The runs below search for the thickness of a hydrogen-capped film with (110) faces that gives SiGe (zinc blende) a minimum direct gap of 1.05 eV, allowing 0.06 eV either way. They were done with revTPSS in VASP. The crystal structures had been relaxed with PBEsol before these calculations were made. The data set contains runs for 3.9, 5.9, 7.8 and 9.8 Å, and for no other settings.

At 7.8 Å, the first calculation gives 1.21 eV.

The value is above the target, and a single run does not show the direction to take. A second run at 5.9 Å gives 1.52 eV.

Since the result moved away from the target, a run is made at 9.8 Å instead. It gives 1.04 eV.

This meets the target of 1.05 eV within the tolerance. The search took three runs in total.